The question was at which biaxial strain in the (0001) plane the volume per atom of Sc2InN3 (P-3m1) would reach 12.24 Å³, within 0.02 Å³. Calculations with CHGNet 0.3.0 in the chgnet package were used to answer it. Calculations could be performed at 0, +1, +2 and +3 %, and at these settings alone.

The search began at 0 %, where the value came out at 12.00 Å³. The current result was too low. As stretching a crystal usually gives it more volume, the setting was moved to +1 %, where the value came out at 12.13 Å³. A linear estimate from the last two runs placed the target near +1.8 %. The run was made at the nearest available setting, +2 %, and gave 12.23 Å³. It fell within the tolerance, so the search stopped at this point.